The search covers 11 crystals that contain selenium. Target: a band gap of 1.16 eV, within 0.07 eV. Each run is one PBEsol calculation in the unnamed plane-wave code for one candidate. For every candidate, we already know the mean atomic mass:

\begin{tabular}{lrr}
\hline
candidate & structure & mean atomic mass (u) \\
\hline
Zn2HgSe3 & I2\_12\_12\_1 & 94.71 \\
Cd3Se2S & Cc & 87.87 \\
BeCd2Se3 & P3m1 & 78.46 \\
Mg4TeSe2S & Pm & 51.85 \\
PdSe2 & Pa-3 & 88.12 \\
In2Cu2Se3S & C2 & 78.21 \\
Ta4SeS3N4 & I4mm & 79.58 \\
Cu8SeSO2 & F-43m & 54.28 \\
Zn2CdSe3 & Imm2 & 80.01 \\
ZnAu2SnSe4 & I-4 & 111.74 \\
MgSe & rock salt & 51.64 \\
\hline
\end{tabular}

For crystals that contain selenium, a higher mean atomic mass mostly means a smaller band gap. We use this to choose the next candidate.

The search begins with Zn2HgSe3, which gives 0.00 eV. Since the result is too low, we choose a crystal with a lower mean atomic mass. This is Mg4TeSe2S, at 51.85 u. Its result is 1.93 eV. Above the target. Next candidate: In2Cu2Se3S, with a higher mean atomic mass of 78.21 u. Result: 0.00 eV. The result is below the target. Next: a crystal with a lower mean atomic mass, namely Cu8SeSO2 (54.28 u). Result: 1.19 eV. So this is the crystal we were looking for.